Which share of Ga replaced by Al gives ScGa3O6 (Cm) a density of 3.875 g/cm³, within 0.080 g/cm³? To find out, we ran PBEsol calculations in the unnamed plane-wave code at several settings. We were able to run the calculations at 0, 33.3, 66.7 and 100 %, and at no other settings.

Starting at 0 %, we obtain 5.510 g/cm³.

Since the value from the first run is too high and that run already used the end of the range, every remaining candidate lies on one side. The next candidate, 66.7 %, gives 4.438 g/cm³.

The last step went the right way but not far enough, so the next run is at 100 %, further on. It gives 3.828 g/cm³.

This lies within the tolerance, which completes the search.

Between the runs, the interpolated setting for exactly 3.875 g/cm³ is about 97.4 %.